The question is which of 13 crystals of three elements has a band gap of 3.3 eV, within 0.2 eV. The band gap is calculated for one candidate at a time with HSE06 in the unnamed code. All calculations use structures relaxed beforehand with PBEsol.

Known values of the mean atomic mass for the candidates are as follows.

\begin{tabular}{lrr}
\hline
candidate & structure & mean atomic mass (u) \\
\hline
GaInO3 & R32 & 47 \\
Al3In2P5 & Imm2 & 47 \\
SrGeSb & R3 & 94 \\
Mn4SiGe3 & R3 & 58 \\
YPtSb & half-Heusler & 135 \\
SrHf3O6 & P4/mmm & 72 \\
VSbO4 & P4/nbm & 39 \\
ZrTiO4 & P2\_1/c & 34 \\
Mg5ZnO6 & Cm & 24 \\
TaNbSe8 & P422 & 91 \\
MnNiSi & P6\_3/mmc & 47 \\
MnAlGe & P4/nmm & 52 \\
WMoO6 & P4/nmm & 47 \\
\hline
\end{tabular}

In earlier results for crystals of three elements, the mean atomic mass and the band gap mostly move in opposite directions, a higher mean atomic mass corresponding to a smaller band gap. This trend directs the search.

The first candidate is Mg5ZnO6, whose band gap comes out as 4.4 eV. Since the value is too high, the search moves to a higher mean atomic mass and takes GaInO3 (47 u), which yields 3.3 eV. Since this crystal matches the target of 3.3 eV, the search concludes with it.